Exercise: find the thickness of a film with (10-10) faces for which the work function of Al6Cu2Ru (P-3m1) equals 4.46 eV to within 0.02 eV. We use r2SCAN, as implemented in VASP 6.6.1. The crystal structures were relaxed beforehand with PBE. The calculations are limited to the settings 3.5, 7.1, 10.6 and 14.1 Å.

We begin at 3.5 Å. The result is 4.13 eV.

A first result below the target at the outermost setting leaves only one direction open. The search therefore turns to 7.1 Å and finds 4.36 eV.

We keep going in the same direction, to 14.1 Å. The value there is 4.52 eV.

The results at 7.1 Å and 14.1 Å bracket the target. The next run is at 10.6 Å, between the two. This gives 4.45 eV.

This lies within the tolerance, so we are done.